SiGe7 (P3m1): adjusting strain along [0001] under uniaxial stress to reach a set density

This search aimed to find the strain along [0001] under uniaxial stress that brings the density of SiGe7 (P3m1) to 5.112 g/cm³, within 0.007 g/cm³. All runs used PBEsol in the unnamed plane-wave code. Only the settings -4.5, -3, -1.5 and 0 % were available for the runs.

We started at 0 %, which gave 4.976 g/cm³. Because stretching a crystal usually lowers its density and the last result was too low, the next setting followed directly: -3 %. Its run gave 5.070 g/cm³. From a linear estimate through the last two runs, the target lay at about -4.3 %. We ran the nearest available setting, -4.5 %, and got 5.117 g/cm³. This was within the tolerance, so the search ended after three runs.